The target for BAs (zinc blende) is a phonon-limited hole mobility at 300 K of 8418.64 cm²/(V s), within 300.00 cm²/(V s). The setting to find is the biaxial strain in the (001) plane, and PBEsol calculations in Quantum ESPRESSO are used for it. Mobilities combine HSE06 bands (VASP) with GGA electron–phonon couplings (Quantum ESPRESSO). The choice is limited to 0, +0.75, +1.5 and +2.25 %. Settings in between can't be run.

At +1.5 %, the result is 6778.43 cm²/(V s). That is too low. One run alone does not tell which way to go, so the next is at +2.25 %. It gives 8609.44 cm²/(V s). This meets the target, and we stop. An interpolation between the runs suggests that 8418.64 cm²/(V s) is hit exactly at about +2.172 %.